Calculations with PET-OMat-S, performed in UPET, are used to locate the strain along [010] under uniaxial stress at which ZrHf3N4 (Imm2) has a density of 11.97 g/cm³, within 0.02 g/cm³. Calculations are available only at the following settings: -2, -1, 0, +1 and +2 %.

A first calculation at −2 % yields 12.14 g/cm³. It is well established that stretching a crystal usually lowers its density. As the current result was too high, the setting −1 % was the sensible next choice, and it returned 12.06 g/cm³. A straight line through the last two runs reaches the target at about +0.1 %. The nearest available setting is 0 %, which gives 11.98 g/cm³. The value is acceptably close to 11.97 g/cm³, and no further runs are required.

Taken together, the runs described above are set out in the table that follows, in chronological order.

```json
[
  {"strain (%)": -2, "density (g/cm³)": 12.14},
  {"strain (%)": -1, "density (g/cm³)": 12.06},
  {"strain (%)": 0, "density (g/cm³)": 11.98}
]
```